Target: a strain normal to the plane of 1.912 % for Sr2TiSnO6 (I4/m), with a tolerance of 0.200 %. We vary the biaxial strain in the (001) plane and calculate each case with MACE-MPA-0 in MACE 0.3.16. The settings we can actually compute are -2.4, -1.2, +1.2 and +2.4 %, and no others.

Starting from +2.4 %, we obtain -1.535 %. The current value is too low, and a crystal that is stretched in a plane usually gets thinner across it. So the next run uses -1.2 %. The result is 0.876 %. A linear estimate through the last two runs points to about -2.7 %. We run the nearest setting, -2.4 %, and obtain 1.829 %. That is inside the tolerance. No further runs are needed.